# Which of the crystals that contain tin has the wanted effective electron mass

We are looking for a crystal among 13 crystals that contain tin whose effective electron mass is 0.754 mₑ, give or take 0.020 mₑ. Each candidate is calculated separately with AM05 in SIESTA 5.4.2. We did not relax the structures with the same method. They had already been relaxed with PBE. For each candidate, the band gap is known from previous calculations:

```
candidate     structure  band gap (eV)
HfGe2SnO8           I-4          1.935
Si2SnO6            C222          3.166
LaTiAlSnO6        F-43m          2.006
ZnCdSn2PbSe5         Cm          0.309
NbInSn2O6          Amm2          1.768
ZnCdSnPb2Se5         Cm          0.466
CaSnB2O6            R-3          3.629
Ge2Sn2Te3Se          Cm          0.468
NiSnO3              R-3          0.356
HfZn2SnO6            R3          2.509
SrAl2SnO6           R32          0.596
MgCdSn2O6            R3          1.483
HfSiSn2O8          Immm          1.685
```

For crystals that contain tin, earlier results suggest that the band gap and the effective electron mass rise together: a larger band gap mostly means a larger effective electron mass. The choice of candidate follows this rule.

1. For HfZn2SnO6, the first crystal we try, the result is 0.279 mₑ.
2. Too low. We pick CaSnB2O6, whose band gap is larger at 3.629 eV, and obtain 0.746 mₑ.

This is the one we were looking for, found after two runs.